Results of the effective electron mass search over crystals of space group P4/mmm

The question was which of 9 crystals of space group P4/mmm has an effective electron mass of 0.474 mₑ, within 0.020 mₑ. I calculated the effective electron mass one candidate at a time with PBE in Quantum ESPRESSO 7.5. I have listed the minimum direct gap for every candidate below, as known from earlier calculations.

| candidate | minimum direct gap (eV) |
|---|---|
| ZrPbSeO2 | 1.168 |
| CaTi2SnO6 | 1.754 |
| Sr2TaInO6 | 2.420 |
| LiInF2 | 0.776 |
| La2LuAlO6 | 2.269 |
| YHF2 | 4.136 |
| Ti2Ge3SnO9 | 2.111 |
| BaSrF4 | 6.614 |
| LiAgF2 | 2.009 |

For crystals of space group P4/mmm, previous results suggest that the minimum direct gap and the effective electron mass mostly rise together. Candidates with a larger minimum direct gap should therefore have a larger effective electron mass, and I chose on that basis.

The first candidate was LiInF2, and its effective electron mass came out as 0.203 mₑ. That is too low, so the next candidate needed a larger minimum direct gap: LiAgF2, with 2.009 eV. It gave 0.483 mₑ. That matches the target of 0.474 mₑ, so the search among the crystals ended here after two runs.